Target: a mean nearest-neighbour distance of 2.1340 Å for LiNbO2 (P6_3/mmc), within 0.0010 Å. Calculations with PBE in VASP search over biaxial strain in the (0001) plane. Runs can be made at -1, -0.5, 0, +0.5 and +1 % and at no other settings.

The first run, at +0.5 %, gives 2.1395 Å. The value so far is too high. Since stretching a crystal usually moves its atoms apart, the next run uses -0.5 %, which gives 2.1276 Å. A linear estimate from the last two runs puts the target near +0.04 %. The closest setting, 0 %, yields 2.1336 Å. The result lies within tolerance, and the search is complete after three runs.